### Matching a required volume per atom within crystals of space group R-3m

I want to find which of the 13 crystals of space group R-3m reaches a volume per atom of 18.94 Å³, within 0.70 Å³. To answer this I calculate one candidate at a time with LDA in GPAW. The table below gives the known mean atomic mass of each candidate.

```
candidate,mean atomic mass (u)
Al4Ge,36.1
RbLuO2,73.1
SrCN2,31.9
RbLuSe2,104.6
Si3Sn,50.7
MgCN2,16.1
CaCN2,20.0
Mn2Co4GeSb,67.5
Mg2Cu3Au,72.7
NiO2,30.2
Bi,209.0
Sr2IN,79.0
CuScO2,35.1
```

Earlier results for crystals of space group R-3m show that those with a higher mean atomic mass mostly have a larger volume per atom. I used this to guide the choice.

1. The first candidate is Mg2Cu3Au, with a volume per atom of 14.58 Å³.
2. That is too low, so the next candidate should have a higher mean atomic mass. I chose RbLuSe2, whose mean atomic mass is 104.6 u. It gives 27.27 Å³.
3. A straight line through the last two points gives a target mean atomic mass of roughly 83.7 u. Among those left, Sr2IN is closest at 79.0 u, and its result is 25.23 Å³.
4. The value lies above the target, which points to a lower mean atomic mass. The next candidate is RbLuO2, with 73.1 u, and it yields 17.61 Å³.

After four runs, I have no candidate to propose. The results and the rule I followed point to a mean atomic mass between 73.1 u and 79.0 u for the wanted crystal, yet every untried candidate lies outside that range. Of the crystals computed, RbLuO2 came closest, with 17.61 Å³.